The 9 films that contain silver are searched for a work function of 5.154 eV, within 0.070 eV, by calculating one candidate at a time with LDA in CP2K.

Values of mean nearest-neighbour distance for the candidates, taken from earlier calculations:

\begin{tabular}{lrrr}
\hline
candidate & crystal structure & film & mean nearest-neighbour distance (Å) \\
\hline
MgAg3(100) & – & 8 Å, Mg at the surface & 2.8212 \\
Ag3CO3(010) & – & 9 Å, C at the surface & 1.7822 \\
TiAg(110) & P4/nmm & 4.1 Å & 2.7041 \\
Ag2Sn(111) & – & 8 Å, Ag at the surface & 2.8311 \\
CaMgAg6(100) & – & 8 Å, Ca at the surface & 2.8211 \\
Zn3Ag2(10-10) & – & 12 Å, Ag at the surface & 2.6073 \\
Al3Ag2(001) & – & 10 Å, Ag at the surface & 2.7188 \\
Ag3NO3(010) & – & 9 Å, N at the surface & 2.0008 \\
Ag3O4(010) & – & 9 Å, O at the surface & 2.0019 \\
\hline
\end{tabular}

The choice is guided by earlier results for films that contain silver: where the mean nearest-neighbour distance is larger, the work function is mostly smaller. The first candidate is TiAg(110), with a work function of 4.197 eV. To bring the value up, Ag3O4(010) with a smaller mean nearest-neighbour distance (2.0019 Å) is calculated next: 6.505 eV. To bring the value down, Zn3Ag2(10-10) with a larger mean nearest-neighbour distance (2.6073 Å) is calculated next: 5.162 eV. The value falls inside the tolerance, so the search stops with this crystal.